**Locating a target volume per atom for SiC (R3m) by varying the biaxial strain in the (0001) plane**

We seek the biaxial strain in the (0001) plane at which SiC (R3m) attains a volume per atom of 10.92 Å³, within 0.04 Å³, using Tersoff calculations in LAMMPS 22 Jul 2025. Calculations are, however, available only at 0, +1.5, +3 and +4.5 %, so the answer must be drawn from these settings alone.

The calculation at 0 % returns 10.09 Å³.

Because stretching a crystal usually gives it more volume, a value that is too low indicates which side of the range to explore. The next run, at +1.5 %, yields 10.36 Å³.

Taking the last two results to lie on a straight line gives an estimate of about +4.6 %, and the run is made at the nearest available setting, +4.5 %. It gives 10.94 Å³.

This agrees with the target of 10.92 Å³ to within the tolerance, and the search ends after three runs.